Target: a mean nearest-neighbour distance of 2.3295 Å, within 0.0400 Å, from a pool of 12 crystals of three elements. Each run covers one candidate, using PBE in VASP. The table below lists the mean atomic mass of each candidate, which is already known.

| candidate | mean atomic mass (u) |
|---|---|
| ZrGeO4 (Cmmm) | 37.98 |
| In4NiAg (I422) | 104.31 |
| EuPbS2 (R-3m) | 105.82 |
| In3Te2S (P-3m1) | 105.29 |
| NbBiO4 (I-4m2) | 60.98 |
| Zr3N2O3 (Cmc2_1) | 43.71 |
| BPO4 (I-4) | 17.63 |
| CsAgCl2 (Cmcm) | 77.92 |
| Cs2TeBr6 (Fm-3m) | 96.98 |
| CoRu2W (P-6m2) | 111.23 |
| MnCo2Au (Pmm2) | 92.44 |
| Ni2PI (Pmn2_1) | 68.81 |

Earlier results for crystals of three elements show that those with a higher mean atomic mass mostly have a larger mean nearest-neighbour distance. This guides the choice of candidates.

1. The first candidate is In3Te2S, with a mean nearest-neighbour distance of 2.9876 Å.
2. The value lies above the target. Next is Ni2PI, whose mean atomic mass of 68.81 u is lower, and it gives 2.3086 Å.

With this result, the crystal that was looked for is found after two runs.